A search of films that contain zinc for a given ionisation energy

Which of 12 films that contain zinc has an ionisation energy of 4.679 eV, within 0.100 eV? To find out, the ionisation energy was calculated for one candidate after another with PBEsol in VASP.

The table below lists the band gap of each candidate, taken from earlier calculations.

```
candidate          crystal structure    film  band gap (eV)
ZnF2(110)                     rutile   6.7 Å            3.3
ZnHgSe2(11-20)                   R3m  10.4 Å            0.9
ZnSi2SnO6(001)                  C2/c  10.2 Å            2.8
LuZnCuAs2(11-20)                P3m1   6.0 Å            0.2
ZnCd4Te4Se(11-20)                R3m   6.7 Å            1.5
Mg2ZnO3(11-20)                 P-3m1   7.5 Å            1.2
ZnSnTeSe(11-20)                  R3m   6.1 Å            0.2
Mg4ZnO5(100)                    C2/m  17.2 Å            0.2
Mg2Zn2SeS3(11-20)               P3m1   5.9 Å            2.7
CdZnS2(11-20)                   P3m1   9.8 Å            2.0
ZnSnO3(001)                     C2/m   7.5 Å            1.8
MgZnCdTe3(10-10)              P6_3mc  11.6 Å            1.6
```

In earlier results for films that contain zinc, the band gap and the ionisation energy mostly rise together, with a larger band gap going with a higher ionisation energy, and this guided the choice. The search started with Mg4ZnO5(100), giving an ionisation energy of 4.292 eV. As this is too low, a crystal with a larger band gap was needed, and Mg2ZnO3(11-20), at 1.2 eV, gives 4.670 eV. Since this is within the tolerance, the search ended here with the crystal that was being looked for, having needed two runs.